Calculations with PBEsol in FLEUR, one candidate at a time, are used to find which of 15 crystals of space group C2/m has a minimum direct gap of 1.154 eV, within 0.100 eV. The crystal structures used here had been relaxed beforehand with r2SCAN.

We already know the mean atomic mass of all candidates:

```
candidate   mean atomic mass (u)
LaSc4InN6                     43
Pb6SeS5                      124
Ba2TaBiO6                     76
Ge3SnO8                       39
YSc2InN4                      44
GeSn4PbTe6                   127
Ba2LaNbO6                     60
ScInCu2O4                     44
Li2ScSbS4                     39
Si3Sn                         51
Pb2SeS                       131
Si3CO8                        19
LaYO3                         55
Sc2AlInN4                     36
Ge6Te3Se2S                    84
```

Earlier calculations on crystals of space group C2/m show that the minimum direct gap mostly decreases as the mean atomic mass increases. This rule, which we apply only to crystals of space group C2/m, guides the choice.

We start with Ge3SnO8. The calculation gives 1.303 eV.

Since the value is too high, we look for a higher mean atomic mass. LaSc4InN6, at 43 u, gives 1.367 eV.

The result for LaSc4InN6 moved away from the target, against the rule of thumb. So the mean atomic mass is not all that counts, and we continue. We are above the target, so we move to Si3Sn, with a higher mean atomic mass of 51 u. Its result is 0.491 eV.

The result is below the target. The next candidate should have a lower mean atomic mass, so we take YSc2InN4 (44 u) and obtain 1.218 eV.

That matches the target of 1.154 eV, and the search is complete.